Among 10 crystals of space group Pmm2, the one with a maximum zone-centre phonon frequency without LO shift of 545.55 cm⁻¹ is to be found, to within 10.00 cm⁻¹. The candidates are calculated one at a time in MACE with MACE-MPA-0.

The table below gives the mean nearest-neighbour distance for each candidate, as obtained in earlier calculations.

| candidate | mean nearest-neighbour distance (Å) |
|---|---|
| FeCo2Ni4Ag | 2.51 |
| Ca2ZnCdO4 | 2.29 |
| Mn2FeCu4Pt | 2.61 |
| ScTaAlGa | 2.82 |
| Co6NiRu | 2.47 |
| AlGaSbP | 2.47 |
| Ba3CdSn4O12 | 2.19 |
| MnCoPdPt | 2.68 |
| AlInSbAs | 2.60 |
| Na2HgGeO4 | 2.13 |

Among crystals of space group Pmm2, a larger mean nearest-neighbour distance has mostly been found together with a lower maximum zone-centre phonon frequency without LO shift in earlier results. The search is guided by this rule. A value of 272.56 cm⁻¹ is obtained for ScTaAlGa, the first candidate. The result lies below the target. For this reason Co6NiRu is taken next, as its mean nearest-neighbour distance is smaller (2.47 Å). A value of 268.12 cm⁻¹ is obtained. The rule of thumb does not hold for Co6NiRu: its result has moved away from the target. Other factors besides mean nearest-neighbour distance must play a part, and the search is continued. A smaller mean nearest-neighbour distance should bring the value up, so Na2HgGeO4 is chosen, with 2.13 Å. Its result is 545.43 cm⁻¹. The crystal that was sought has thus been found.